## Finding the biaxial strain in its plane at which Ge2P2Te (single layer) reaches a target film height

This section seeks the biaxial strain in its plane that brings the film height of Ge2P2Te (single layer) to 7.630 Å, within 0.007 Å. The calculations are done with PBEsol in VASP. Within this work, runs are possible at -2.4, -1.2, 0, +1.2 and +2.4 % and at no other settings.

First, −1.2 % is tried, giving 7.699 Å. One run does not reveal in which direction a lower value lies, so a second run is made at +1.2 %. The result is 7.628 Å.

The tolerance is satisfied at this point, which concludes the search. An interpolation between the runs puts exactly 7.630 Å at about +1.13 %.